We determine the pressure for which the lattice parameter a of CoPd3Si2Ge2 (Pm) equals 5.660 Å within 0.003 Å, and we do so by running PET-OMat-S calculations in UPET 0.3.1. Our runs are limited to the settings 0, 3, 6 and 9 GPa.

At 0 GPa, our first run yields 5.725 Å.
So far the result is too high. We know that pressure usually shortens the lattice parameters. This points to 3 GPa, which yields 5.701 Å.
A straight line through the last two runs reaches the target at about 8.1 GPa. The nearest available setting is 9 GPa, which gives 5.662 Å.
The search stops here, with three runs in total, because this value matches 5.660 Å closely enough.